### The thickness of a film with (11-20) faces at which MgCdSe2 (R3m) attains a chosen mean nearest-neighbour distance

Here the question is at which thickness of a film with (11-20) faces the mean nearest-neighbour distance of MgCdSe2 (R3m) comes to 2.5566 Å (within 0.0020 Å). Calculations with r2SCAN in the unnamed plane-wave code provide the answer. Runs are available at 4.3, 6.5, 8.6 and 10.8 Å and at no other settings.

At 8.6 Å, the starting point, the result is 2.5472 Å.

This is too low, and a single run does not tell us which way to go, so we made a second run at 4.3 Å. It gives 2.5192 Å.

We had moved the wrong way, so the next run was placed at 10.8 Å, on the other side. The result is 2.5579 Å.

This is within the tolerance of the target value, so the search ends here after three runs.